Search among crystals of four elements for a given volume per atom

Search among 8 crystals of four elements for a volume per atom of 42.262 Å³, within 0.200 Å³. Each candidate is calculated separately with PBE, using GPAW. Known in advance for every candidate: the mean atomic mass.

```json
[
  {"candidate": "TaNbPC", "structure": "P-6m2", "mean atomic mass (u)": 79.2},
  {"candidate": "TiTaCN", "structure": "P3m1", "mean atomic mass (u)": 63.7},
  {"candidate": "Rb2Sn2I3Cl3", "structure": "Pmmm", "mean atomic mass (u)": 89.5},
  {"candidate": "Ta2Nb2AsP3", "structure": "C2", "mean atomic mass (u)": 89.4},
  {"candidate": "K3Cr2AgO8", "structure": "P-3m1", "mean atomic mass (u)": 32.7},
  {"candidate": "KLaIrO4", "structure": "I4mm", "mean atomic mass (u)": 62.0},
  {"candidate": "Ba2TaSbO6", "structure": "P4/mmm", "mean atomic mass (u)": 67.3},
  {"candidate": "Ca2TiMoO6", "structure": "Fm-3m", "mean atomic mass (u)": 32.0}
]
```

For crystals of four elements, earlier results indicate that the volume per atom is mostly larger where the mean atomic mass is higher. The choice of candidates follows this trend.

For Ca2TiMoO6, the first candidate, the calculated volume per atom is 12.049 Å³. To raise the result, Rb2Sn2I3Cl3 is taken next, with a higher mean atomic mass of 89.5 u. It gives 42.227 Å³. This is the crystal that was looked for. The search took two runs.